Phonon-limited resistivity at 300 K of TiCu (P4/nmm) as a function of pressure

Which pressure brings the phonon-limited resistivity at 300 K of TiCu (P4/nmm) to 15.6 μΩ cm? We accept results within 0.1 μΩ cm. Each run is done with the unnamed code at the PBEsol level. The list of possible settings is fixed: 0, 1.5, 3, 4.5 and 6 GPa. Runs at other settings are not possible.

The first run, at 0 GPa, gives 16.6 μΩ cm. The opening run used one end of the settings. Its value is above what we want. Only the settings on one side can help now. With 1.5 GPa, the result is 16.1 μΩ cm. A linear estimate from the last two points puts the target near 3.0 GPa. We run 3 GPa, the closest setting. It gives 15.6 μΩ cm. The result falls within the tolerance. The search is done, with three runs in total.